## Locating a chosen formation energy within crystals of four elements

Which of 13 crystals of four elements has a formation energy of −2.40 eV/atom, within 0.07 eV/atom? To answer this, I calculated the formation energy of one candidate after another with PBEsol in SIESTA 5.4.2.

For reference, the candidates and their volume per atom, known from earlier calculations, are:

| candidate | structure | volume per atom (Å³) |
|---|---|---|
| BaAlGeF | P4/nmm | 21.7 |
| La4Sn3PbO4 | I4mm | 23.1 |
| TaAlSn2O6 | P4/mmm | 12.0 |
| AlIn5Sb4As2 | P3m1 | 32.0 |
| LuTiSeO6 | P312 | 11.8 |
| Sr2CdWO6 | Imm2 | 13.9 |
| AlGaCu2S4 | I-42m | 18.4 |
| BaNa2NCl | P4/mmm | 23.8 |
| Sr2LaNbO6 | P4/mmm | 15.9 |
| Li2AgSbO4 | P-6m2 | 13.1 |
| NaNb4O5F | P4/mmm | 12.8 |
| RbKSn2O3 | R-3m | 22.2 |
| LiTlGeF6 | F-43m | 14.5 |

Earlier results for crystals of four elements show that those with a larger volume per atom mostly have a higher formation energy. I used this to guide the choice of the next candidate.

The formation energy of La4Sn3PbO4, the first candidate, is −2.31 eV/atom. Since the result exceeds the target, the next candidate has a smaller volume per atom. I took RbKSn2O3 (22.2 Å³) and obtained −1.49 eV/atom. The result for RbKSn2O3 moved away from the target, contrary to the rule of thumb, so the volume per atom is clearly not the only factor. I continued the search from here. To bring the result down, I turned to LiTlGeF6, which has a smaller volume per atom of 14.5 Å³. Its result is −2.44 eV/atom. With this result, the crystal meets the target value −2.40 eV/atom, and no further candidates were needed.